Calculations with PBEsol, run in VASP, were set up to find the biaxial strain in its plane at which the film height of Sc4CCl4O (single layer) reached 5.682 Å, give or take 0.005 Å. Only a fixed set of settings was available for the simulations: 0, +0.75, +1.5 and +3 %.

The first run, at +3 %, gave 5.638 Å.

Since the first run, at one end of the settings, had landed too low, the remaining candidates all lay on one side of it. The calculation at +1.5 % followed and returned 5.684 Å.

The value was within the tolerance of the target, which ended the search after two runs.

Interpolated from the runs, the setting for exactly 5.682 Å came out at about +1.565 %.